For 13 crystals of space group C2/m, the Young's modulus is not yet known. The crystal that reaches 164 GPa, within 10 GPa, is located by calculating the candidates successively with SevenNet-0+D3(BJ) in SevenNet 0.13.0. Previous calculations have established the volume per atom of all candidates. The values are collected in the table that follows.

```
candidate,volume per atom (Å³)
PtSnSe2S2,21.97
Sn3Se2S4,23.65
WSiGe2O8,9.78
Zn2GeSnO6,11.56
HfSnPb2O6,13.80
Sr2ScTaO6,13.20
ScAlO3,11.33
Nb4Cu2O11,14.11
Sr2ZnTeO6,12.73
ScGaCu2O4,11.97
ScGa2Cu3O6,11.66
HfSiGe2O8,9.80
MgZnCl4,21.93
```

Within crystals of space group C2/m, earlier calculations show that a lower Young's modulus mostly accompanies a larger volume per atom. Candidates are chosen with this in mind. The first candidate is Sn3Se2S4, for which the Young's modulus comes out as 38 GPa. A smaller volume per atom is called for, as the last value was too low. For Nb4Cu2O11, with a volume per atom of 14.11 Å³, the calculation gives 39 GPa. Since the value is too low, WSiGe2O8 is calculated next, its volume per atom (9.78 Å³) being smaller. The result is 274 GPa. On a linear estimate from the two most recent results, the target corresponds to a volume per atom near 11.81 Å³. The closest remaining candidate is ScGa2Cu3O6, at 11.66 Å³. Its result is 112 GPa. A straight line through the preceding two results points to a volume per atom of about 11.06 Å³. The candidate nearest this value is ScAlO3 (11.33 Å³), for which 181 GPa is obtained. A larger volume per atom is called for, as the last value was too high. For Zn2GeSnO6, with a volume per atom of 11.56 Å³, the calculation gives 160 GPa. This crystal therefore meets the requirement, and the search ends.